At which biaxial strain in the (110) plane does the volume per atom of Rb2LaAgCl6 (Fm-3m) come to 31.76 Å³, within 0.03 Å³? This question is addressed by PBEsol calculations performed with SIESTA 5.4.2. Runs are available exclusively at -1.5, -0.75, 0, +0.75 and +1.5 %, and no intermediate settings were examined.

The first calculation, at 0 %, gives 31.68 Å³.
The result to date is too low. It is established that stretching a crystal usually gives it more volume, so the search continues with +0.75 %, for which a value of 31.83 Å³ is obtained.
No admissible setting is found: 0 % and +0.75 % are neighbouring settings whose results bracket 31.76 Å³, but neither lies within the tolerance. The nearest result, 31.83 Å³, is obtained with +0.75 %, and a straight line between the two results reaches the target at about +0.40 %.